Solution: choosing among crystals that contain sodium by volume per atom

Problem: which of 12 crystals that contain sodium has a volume per atom of 20.960 Å³, to within 1.000 Å³? We calculate the volume per atom with PBE in the unnamed plane-wave code, one candidate at a time. The table lists the mean atomic mass of the candidates, which is known in advance.

| candidate | structure | mean atomic mass (u) |
|---|---|---|
| Na4TeC | P4/mmm | 39 |
| NaF | I4/mmm | 21 |
| NaY | Pmma | 56 |
| Na2P3 | P-3m1 | 28 |
| NaMoH4 | P6/mmm | 20 |
| KNa3Ge | Pm-3m | 36 |
| NaB5 | Immm | 13 |
| NaCu | rock salt | 43 |
| NaSc7 | Fm-3m | 42 |
| NaV | rock salt | 37 |
| Na2P3 | R-3m | 28 |
| NaPdC | P4/mmm | 47 |

Previous results for crystals that contain sodium indicate that the volume per atom is mostly larger when the mean atomic mass is higher. That helps us choose among the candidates. For NaV, the first crystal we calculate, the volume per atom is 26.906 Å³. The value exceeds the target. Next is Na2P3 (P-3m1), with a lower mean atomic mass, namely 28 u. The calculation gives 20.899 Å³. We have found the crystal we were looking for, after two runs.